# Finding the biaxial strain in the (001) plane that gives Y2O3 (Ia-3) the wanted density

This section looks for the biaxial strain in the (001) plane that brings the density of Y2O3 (Ia-3) to 4.892 g/cm³ within 0.009 g/cm³. Each run is a MACE-MPA-0 calculation in MACE. The available settings are -1.2, 0, +1.2 and +2.4 %. Nothing in between can be computed.

Our starting point is +2.4 %, with a result of 4.775 g/cm³.

It helps to remember that stretching a crystal usually lowers its density. Our value is too low, so 0 % is the next setting on the right side, and it gives 4.892 g/cm³.

This is within the tolerance of the target, so the search stops here.